**Target volume per atom for Al2Cu (antifluorite) and the biaxial strain in the (001) plane that yields it**

Target: a volume per atom of 16.94 Å³ for Al2Cu (antifluorite), within 0.06 Å³. The biaxial strain in the (001) plane is varied. Runs use PBE in SIESTA 5.4.2. Runs are available only at -3, -1.5, 0, +1.5 and +3 %.

Run 1 at 0 % gives 16.29 Å³. The value so far is too low. Since stretching a crystal usually gives it more volume, the next setting is +1.5 %. It gives 16.58 Å³.

A linear estimate from the last two runs puts the target at about +3.4 %. The next run is at +3 %, the nearest setting. Result: 16.90 Å³. This meets the target of 16.94 Å³. No further runs.